### Searching films with (10-10) faces for a chosen ionisation energy

Among 15 films with (10-10) faces, we look for an ionisation energy of 5.837 eV with a tolerance of 0.090 eV. The ionisation energy of each candidate is calculated with SCAN in VASP, one at a time. The structures used here are not relaxed with the same method. They were relaxed earlier with PBEsol.

The following table gives the band gap of the candidates, taken from earlier calculations.

```
candidate           crystal structure                     film  band gap (eV)
AlAs(10-10)                  wurtzite                    6.9 Å          1.831
BP(10-10)                    wurtzite                   11.0 Å          0.764
Al5InSeC3S2(10-10)                  –  10 Å, In at the surface          1.140
HgS(10-10)                     P3_221                   11.9 Å          1.805
AlSb(10-10)                  wurtzite                   11.3 Å          1.194
ScAl5SeC3S2(10-10)                  –  10 Å, Sc at the surface          1.806
Mg2ZnO3(10-10)                  P-3m1                   10.4 Å          0.323
Al6SeC3S2(10-10)                    –  10 Å, Al at the surface          1.857
SiGe(10-10)                  wurtzite         10.2 Å, H-capped          1.052
LiIO3(10-10)                     P6_3                    9.4 Å          4.230
SiC(10-10)                   wurtzite         16.0 Å, H-capped          2.905
Al6SbAs5(10-10)                  P31m                    6.1 Å          0.954
KTlCl2(10-10)                   P-3m1                   15.0 Å          4.130
AlN(10-10)                   wurtzite                   10.8 Å          3.079
Al5GaSeC3S2(10-10)                  –  10 Å, Ga at the surface          1.715
```

The choice is guided by earlier results for films with (10-10) faces. In these, the crystals with a larger band gap mostly also have a higher ionisation energy.

First, KTlCl2(10-10) is calculated. The result is an ionisation energy of 6.391 eV. This is too high, so the next candidate should have a smaller band gap. We take AlN(10-10), whose band gap is 3.079 eV. It gives 5.883 eV. This result is within the tolerance, so this is the crystal being sought.